The question for K2Se (antifluorite) is at which pressure its density reaches 2.48 g/cm³, within 0.02 g/cm³. We answer it with PBE calculations in VASP 6.6.1. The settings available for runs are 0, 1, 2 and 3 GPa, and only those.

Our first run is at 0 GPa. It comes out at 2.24 g/cm³. So far the result is too low. We know that pressure raises the density, so that points to 1 GPa as the next setting. It gives 2.37 g/cm³. From the last two runs, a linear estimate lands at about 1.8 GPa. The closest setting we can use is 2 GPa. Result: 2.48 g/cm³. The search ends here, since this is within the tolerance. Total: three runs.